This search targets an electron affinity of 2.44 eV, within 0.10 eV, among 14 films that contain aluminium. Each candidate is calculated separately with HSE06 in VASP 6.6.1. These calculations start from structures relaxed with PBE.

The table lists the band gap for every candidate, taken from previous calculations.

| candidate | crystal structure | film | band gap (eV) |
|---|---|---|---|
| AlIn4As5(010) | Cm | 4.3 Å | 2.30 |
| Al2Ga3P5(11-20) | R3m | 7.8 Å | 2.06 |
| AlGa2N3(11-20) | P3m1 | 4.8 Å | 2.43 |
| Sc3Al2InN6(11-20) | – | 9 Å, In at the surface | 1.44 |
| Al3SbAs2(100) | I-4m2 | 8.3 Å | 1.49 |
| Al5AsP4(100) | I-4 | 4.4 Å | 1.43 |
| AlGaPN(11-20) | P3m1 | 7.0 Å | 2.29 |
| Al2InAs2P(100) | Imm2 | 6.1 Å | 1.05 |
| AlN(11-20) | wurtzite | 11.0 Å | 4.18 |
| AlHO2(110) | Pnma | 4.1 Å | 5.62 |
| AlInAsP(11-20) | R3m | 12.4 Å | 1.70 |
| AlIn2AsP2(010) | Imm2 | 12.4 Å | 1.93 |
| YAlN2(11-20) | R3m | 6.8 Å | 2.29 |
| Al2AsP(100) | P-4m2 | 6.0 Å | 0.97 |

The choice of the next candidate follows a trend seen in earlier results for films that contain aluminium: a larger band gap mostly accompanies a smaller electron affinity. First, Al3SbAs2(100) is calculated, yielding 3.95 eV. Too high: the next candidate needs a larger band gap. AlN(11-20), at 4.18 eV, yields 2.46 eV. This crystal meets the target of 2.44 eV within the tolerance, so the search stops here.